The question was which of 13 crystals that contain lutetium has an elastic constant C12 of 51.28 GPa, within 5.00 GPa. I calculated the elastic constant C12 one candidate at a time with PBEsol in VASP. Earlier calculations already give the volume per atom of every candidate, listed below.

```
candidate                  volume per atom (Å³)
LuAg2 (I4/mmm)                             19.5
LuIr (CsCl type)                           18.2
LuScInN3 (I4mm)                            12.4
CsLuCl4 (R-3m)                             29.4
LuYZnOs (F-43m)                            19.4
Lu2Hf2O7 (Fd-3m)                           12.2
LuPd2Pb (Heusler)                          18.9
LuRh2 (cubic Laves)                        16.7
LuGaO3 (cubic perovskite)                  10.8
LuTl3 (Cu3Au type)                         25.0
LuCdSn (half-Heusler)                      25.6
LuInN2 (I4_1/amd)                          12.9
RbLuSe2 (R-3m)                             28.5
```

Among crystals that contain lutetium, a larger volume per atom has mostly gone with a lower elastic constant C12 in earlier results. That steered which candidate I picked next.

RbLuSe2 came first and gave 20.52 GPa. Since the result was too low, I moved to a crystal with a smaller volume per atom, LuCdSn (25.6 Å³), and got 50.87 GPa. That matches the target of 51.28 GPa, so the search among the crystals ended here after two runs.